Target: a volume per atom of 14.227 Å³, within 0.030 Å³, for HfNbNi2 (P4/mmm). Setting varied: pressure. Method: PBEsol in VASP 6.6.1. Calculations are available only at 0, 3, 6 and 9 GPa.

The first run, at 9 GPa, gives 14.051 Å³.

The value so far is too low. Since pressure lowers the volume per atom, the next run uses 6 GPa, which gives 14.244 Å³. This matches the target within the tolerance. The search ends here, after two runs.